Finding the biaxial strain in the (100) plane that gives ZnSiAs2 (I-42d) a chosen mean nearest-neighbour distance

The biaxial strain in the (100) plane is adjusted until the mean nearest-neighbour distance of ZnSiAs2 (I-42d) lies within 0.001 Å of 2.381 Å. Each run uses PET-MAD-S 1.6 as implemented in UPET. The available runs cover the settings -3, -2, -1 and 0 %. No other setting can be run.

A first calculation is made at −2 %. It yields 2.372 Å. It is known that stretching a crystal usually moves its atoms apart. With the current value too low, this fixes the side on which the next setting lies. The run at 0 % gave 2.391 Å. A straight line through the last two runs reaches the target at about −1.1 %. The nearest available setting is −1 %, which gives 2.381 Å. With this result, the target of 2.381 Å is met within the tolerance. The search is complete.